**Finding the thickness of a film with (11-20) faces that gives NaCoO2 (R-3m) the wanted work function**

Here the target is a work function of 3.39 eV for NaCoO2 (R-3m), within 0.01 eV, and the quantity we vary is the thickness of a film with (11-20) faces. Calculations are done with PBEsol in Quantum ESPRESSO. Keep in mind that calculations are available only at 4.3, 5.8, 7.2 and 8.7 Å, so the answer has to be one of these settings.

We start at 4.3 Å and obtain 3.44 eV. Result of the first run, at an extreme setting: too high. Settings on one side are therefore excluded, and 7.2 Å is run next. It gives 3.33 eV.

The results at 4.3 Å and 7.2 Å lie on either side of the target. A run at 5.8 Å, between the two, gives 3.39 eV. This meets the target of 3.39 eV within the tolerance, so no further runs are needed.